In this protocol the shear strain between [001] and [110] is varied until the band gap of ZnS (zinc blende), calculated with PBEsol in GPAW, matches 2.016 eV within 0.010 eV. The setup permits computations at 0, +2.25, +4.5 and +6.75 %, and no further settings are included in the series.

A first calculation at 0 % gives a value of 2.087 eV. With the first run placed at the outermost setting and its result above the target, every remaining candidate lies on one side. The next step is +2.25 %, and it gives 2.018 eV. This lies within the tolerance around the target of 2.016 eV, so the search ends here after two runs.